**Finding a crystal with a chosen density of states near the Fermi level among crystals that contain niobium**

The task is to find a crystal with a density of states near the Fermi level of 1.29 states/eV per atom among 17 crystals that contain niobium. A result within 0.04 states/eV per atom counts. We run mBEEF in VASP 6.6.1, one candidate at a time. Earlier calculations give the volume per atom of each candidate. They are listed below.

```
candidate         structure  volume per atom (Å³)
NbWMo2                F-43m                15.838
NbRe                   Cmmm                15.620
NbVMo2                F-43m                15.289
NbAl2W5               P-4m2                15.224
NbAs                WC type                17.044
BaNbO3     cubic perovskite                13.763
Nb6AlIn                Pm-3                17.649
Nb2VC3                P-3m1                10.347
NbW                    Cmmm                16.267
TiNbAlC               P-3m1                14.014
NbVMo2               P4/mmm                15.278
Nb6AlPb                Pm-3                17.879
NbWMo2               P4/mmm                15.829
NbN               NiAs type                10.487
Nb3Al2Mo3               R32                15.901
TiNbMo2               F-43m                15.896
TiNbWC3                P3m1                10.402
```

For crystals that contain niobium, past results show a trend. When the volume per atom is larger, the density of states near the Fermi level is mostly higher as well. We let this guide the search.

1. Our first calculation is for TiNbWC3. It gives 0.35 states/eV per atom.
2. With the result below the target, the search moved to NbW, whose volume per atom is larger at 16.267 Å³, and obtained 0.56 states/eV per atom.
3. Since the value is too low, a crystal with a larger volume per atom is chosen next. This is Nb6AlPb, with 17.879 Å³, and it gives 1.31 states/eV per atom.

This crystal meets the target, 1.29 states/eV per atom, and we stop after three runs.